Setting the pressure to reach a chosen volume per atom in Mg2Si (antifluorite)

At which pressure does the volume per atom of Mg2Si (antifluorite) come to 21.139 Å³? We accept results within 0.070 Å³. The calculations use r2SCAN in VASP 6.6.1. Only the following settings are possible for the runs: 0, 1.5, 3 and 4.5 GPa.

We begin with a run at 4.5 GPa. It gives 19.753 Å³. It is known that pressure lowers the volume per atom. The current value is too low, so the next setting was 1.5 GPa. This run gave 20.610 Å³. The last two runs give a linear estimate of about -0.4 GPa. The nearest available setting is 0 GPa. It gives 21.114 Å³. This result is within the tolerance. The search took three runs in total.